Calculations with PBEsol, run in VASP, are used to find the pressure that brings the maximum zone-centre phonon frequency without LO shift of Al4Sb2AsP (Pmm2) to 403 cm⁻¹, allowing 3 cm⁻¹ either way. Only certain settings are open to the calculations here, namely 0, 2, 4 and 8 GPa.

A first calculation at 8 GPa comes out at 446 cm⁻¹. The search began at an extreme setting, and the result came out too high. That leaves settings on one side only. Trying 2 GPa next gives 402 cm⁻¹. The result is within the tolerance, so the search finishes after two runs.